The formation energy of crystals of space group P-3m1 that contain nickel: a search for a set value

The task is to find a crystal with a formation energy of -0.128 eV/atom, within 0.030 eV/atom. There are 15 crystals of space group P-3m1 that contain nickel to choose from. We calculate them one by one with PBE in VASP. Below is the mean nearest-neighbour distance of each candidate, as found in earlier calculations.

| candidate | mean nearest-neighbour distance (Å) |
|---|---|
| Sc5NiN6 | 2.208 |
| Mn3Co2Ni | 2.488 |
| Ni3CuAu2Sn6 | 2.630 |
| NiPd2Si6 | 2.423 |
| In3Ni2 | 2.661 |
| Co2NiSi6 | 2.303 |
| Al3Ni2Rh | 2.530 |
| CoNi2Ge6 | 2.461 |
| NiPdBi2 | 2.763 |
| CoNi2Si6 | 2.314 |
| Ti3Ni2 | 2.531 |
| Co2NiCu3 | 2.496 |
| FeNi3Si2 | 2.341 |
| Co3Ni2Ag | 2.490 |
| CoNi2Sn6 | 2.696 |

Earlier results hold a useful hint for crystals of space group P-3m1 that contain nickel. Those with a larger mean nearest-neighbour distance tend to have a higher formation energy. So the mean nearest-neighbour distance guides the search.

The search begins with In3Ni2, which gives -0.168 eV/atom. This lies below the target. So we move to a larger mean nearest-neighbour distance. CoNi2Sn6 has 2.696 Å and gives -0.143 eV/atom. This is the crystal we want. It took two runs to find it.